The share of C replaced by N at which the lattice parameter c of SiSnC2 (P-4m2) reaches 4.756 Å within 0.003 Å is sought. It is determined by PBEsol calculations with VASP. Calculations can be carried out only at 0, 6.25, 12.5 and 25 %.

At 25 %, a value of 4.808 Å is obtained. A result above the target was obtained at the very first setting, which lay at one end of the range. Only one direction was therefore left open, and 12.5 % was run next, giving 4.755 Å.

This is within the tolerance, and the search ends. From interpolation between the runs, about 12.74 % would give exactly 4.756 Å.